## Finding the biaxial strain in the (0001) plane at which HfS2 (CdI2 type) reaches a target density

We seek the biaxial strain in the (0001) plane at which the density of HfS2 (CdI2 type) reaches 6.509 g/cm³ within 0.020 g/cm³, using calculations with PBE+D3(BJ) in VASP. Computations were restricted to -3.6, -2.4, -1.2 and 0 %.

At 0 %, the first run yields 6.243 g/cm³. -1.2 % is chosen next because the value is too low and stretching a crystal usually lowers its density. It gives 6.368 g/cm³. From a straight line through the last two results, the target lies at about -2.6 %. We run at -2.4 %, the nearest setting available, and obtain 6.500 g/cm³. This meets the target within tolerance, which ends the search.